This search targets a minimum direct gap of 1.07 eV (within 0.02 eV) for InSe (single layer), varying the biaxial strain in its plane. All runs use PBE in GPAW 26.7.0. Runs can be performed at 0, +1, +2 and +3 %, but not at any intermediate setting.

A first run at 0 % gives 1.52 eV. The first run used an end setting of the range and gave a value that is too high, so only settings on one side remain. We therefore continue with +2 %, which gives 1.20 eV. Drawing a straight line through the latest two points puts the target near +2.8 %. At +3 %, the closest setting, the result is 1.06 eV. That result meets the target of 1.07 eV within the tolerance, and we stop after three runs.